**ZnSiN2 (Pna2_1): density against pressure**

Aim: find the pressure at which ZnSiN2 (Pna2_1) has a density of 4.902 g/cm³, within 0.020 g/cm³, using PBEsol in Quantum ESPRESSO 7.5. Settings are limited to 0, 5, 10, 15 and 20 GPa.

Starting at 10 GPa gives 5.130 g/cm³.

Because pressure raises the density, a value that is too high points to 5 GPa as the next setting. It gives 5.029 g/cm³.

Drawing a straight line through the last two results puts the target near -1.3 GPa. The closest available setting is 0 GPa, which gives 4.916 g/cm³.

The target, 4.902 g/cm³, is reached within tolerance, so the search ends here after three runs.